At which pressure does the band gap of HC2 (P2_1/c) come to 2.23 eV, within 0.01 eV? This is determined from rev-vdW-DF2 calculations carried out in VASP. The crystal structures used here had previously been relaxed with r2SCAN+D3(BJ). The available runs are restricted to 0, 1, 2 and 3 GPa, and no intermediate settings can be computed.

At 0 GPa, the first calculation yields 2.35 eV.

The search began at an extreme of the available settings. The value obtained there was too high, which leaves only settings on one side. Of these, 2 GPa is taken next and gives 2.15 eV.

A straight line through the last two runs reaches the target at about 1.2 GPa. The nearest available setting, 1 GPa, gives 2.23 eV.

The target, 2.23 eV, is thus reached within the tolerance after three runs.